This part of the work searches over biaxial strain in the (100) plane for KSbO3 (Pnma) until its in-plane stress matches -3.8 GPa to within 0.8 GPa, using PBEsol calculations in VASP. We can carry out the calculations at -2.4, -1.2, +1.2 and +2.4 %, and at no other settings.

At -2.4 %, the starting point, the result is -8.9 GPa. Our current value is too low, and more stretching needs more tensile stress. That tells us which side to search, so the next setting was +1.2 %, giving 3.7 GPa. Drawing a straight line through the last two results puts the target near -0.9 %. We ran the closest available setting, -1.2 %, and got -4.1 GPa. With that inside the tolerance, we can stop. The search used three runs altogether.

Here are all the runs so far, in the order they were made.

```
strain (%)	in-plane stress (GPa)
-2.4	-8.9
1.2	3.7
-1.2	-4.1
```